Which of these 9 crystals of space group P-43m has a volume per atom of 20.4 Å³, within 0.4 Å³? We calculate the volume per atom with PBE+D3 in GPAW, one candidate at a time.

The mean atomic mass of all candidates is known beforehand and is given in the table.

| candidate | mean atomic mass (u) |
|---|---|
| Cd4Se3S | 89.83 |
| Ga3InAs4 | 77.96 |
| Cd4SeS3 | 78.10 |
| Cd3HgTe4 | 131.03 |
| Ga3InP4 | 55.99 |
| Ga3InN4 | 47.50 |
| GaIn3As4 | 89.23 |
| Zn4SeS3 | 54.58 |
| Ga3InSb4 | 101.38 |

We can use what is known about crystals of space group P-43m. In earlier results, those with a higher mean atomic mass mostly had a larger volume per atom, and we choose the next candidate accordingly.

For GaIn3As4, our first candidate, the calculation gives 27.4 Å³.

That is too high, so we turn to a crystal with a lower mean atomic mass: Ga3InP4, with 55.99 u. It gives 22.1 Å³.

Too high. We therefore choose Ga3InN4, with a lower mean atomic mass of 47.50 u, and obtain 12.8 Å³.

The linear estimate gives a mean atomic mass of about 54.44 u. The nearest candidate left is Zn4SeS3, whose mean atomic mass is 54.58 u, and its result is 20.2 Å³.

That is within the tolerance, so this crystal is the one we wanted.